### Which strain along [001] under uniaxial stress brings BaLaGaO4 (I4mm) to the wanted minimum direct gap

You wanted to know at which strain along [001] under uniaxial stress BaLaGaO4 (I4mm) has a minimum direct gap of 3.286 eV, to within 0.006 eV. I ran PBE in Quantum ESPRESSO at several settings to find out. Runs are possible at -3, -1.5, 0, +1.5 and +3 % and at no setting in between.

Starting at 0 %, the calculation gave 3.246 eV.

The value was below the target, so I added a run at -1.5 % to see the direction. That gave 3.282 eV. With that, the target of 3.286 eV is met within the tolerance, and the search is done.